The strain along [11-20] under uniaxial stress at which the mean nearest-neighbour distance of NaTiSnBiO6 (R3) reaches 2.063 Å, within 0.001 Å, is determined from PET-OMat-S calculations performed with UPET 0.3.1. The accessible settings were limited to -3, -2, -1 and 0 %, and no intermediate values were considered.

The search is started at 0 %, where 2.079 Å is obtained.

The value obtained so far was too high. Since stretching a crystal usually moves its atoms apart, the search was moved to -2 %, where 2.063 Å was obtained.

With this value, the target of 2.063 Å is reached within the tolerance after two runs, and the search was stopped.